We have 12 crystals that contain lead and want one whose density is 9.20 g/cm³, give or take 0.20 g/cm³. The density is calculated with UPET 0.3.1 at the PET-OMAD-S level, one crystal at a time.

The table below lists the mean atomic mass of each candidate, which is already known.

\begin{tabular}{lrr}
\hline
candidate & structure & mean atomic mass (u) \\
\hline
Mg2ZnPbTe4 & Cm & 103.9 \\
Pb3C & Pm & 158.4 \\
BaSrPb6 & Fm-3m & 183.5 \\
MoSnPbC & Pmm2 & 108.5 \\
Rb2PbPBr & Cmmm & 97.8 \\
SrTi2PbO6 & P4/mmm & 48.7 \\
Ba2TiPbO6 & Pmm2 & 62.6 \\
Si4GeSn2PbC4 & Cm & 56.5 \\
Sr3PbS4 & Pm-3m & 74.8 \\
GePbSeS & Pmc2\_1 & 97.7 \\
Pb2TeSe & P4/mmm & 155.2 \\
CsPbBr3 & Pnma & 116.0 \\
\hline
\end{tabular}

Earlier results for crystals that contain lead show that those with a higher mean atomic mass mostly have a higher density. We use this to guide our choice. We begin with GePbSeS, which gives a density of 6.88 g/cm³. We are below the target, so we go to Pb2TeSe, whose mean atomic mass is higher at 155.2 u. This gives 8.28 g/cm³. That is too low, so we pick a crystal with a higher mean atomic mass: BaSrPb6, whose mean atomic mass is 183.5 u. It gives 9.79 g/cm³. A straight line through the last two results puts the target at a mean atomic mass of about 172.4 u. Of the crystals left, Pb3C comes nearest, with 158.4 u, and it gives 9.12 g/cm³. The result is near enough to 9.20 g/cm³, and this crystal is the one we wanted.